This search covers 15 crystals that contain silicon and targets a Debye temperature of 831 K within 10 K. The Debye temperature is calculated for each candidate in turn, with PET-MAD-S 1.6 in UPET.

We start from the volume per atom of the candidates, as found in earlier calculations.

| candidate | volume per atom (Å³) |
|---|---|
| Zr4Si3Ge (P2/m) | 18.786 |
| PdRuSiGe (P2_1) | 13.893 |
| LuIn2Si (P4/mmm) | 21.308 |
| SiSn7 (P-43m) | 33.329 |
| Zr3Hf2SiCN3 (Imm2) | 13.589 |
| SiGe5N8 (R-3m) | 9.573 |
| BSi2As (I-42d) | 16.232 |
| Si4Ge5Sn2C (Cm) | 21.347 |
| Zn3CuSiSn3P8 (C2) | 21.331 |
| ZrTiSi2Ge2 (C2) | 16.259 |
| WMoSiN (Pmm2) | 12.764 |
| Ti8Si7Ge (Fmmm) | 14.690 |
| TaNbSi2 (P4/mmm) | 16.708 |
| ZnSiSbAs (I2_12_12_1) | 24.435 |
| ScIrSi3 (I4mm) | 16.068 |

In earlier results for crystals that contain silicon, candidates with a larger volume per atom were mostly those with a lower Debye temperature. This informs which one we try next.

Zn3CuSiSn3P8 comes first, and its Debye temperature is 361 K. Since the value falls short, we try SiGe5N8, whose volume per atom is smaller at 9.573 Å³. It gives 835 K. This is the crystal we were after, which completes the search.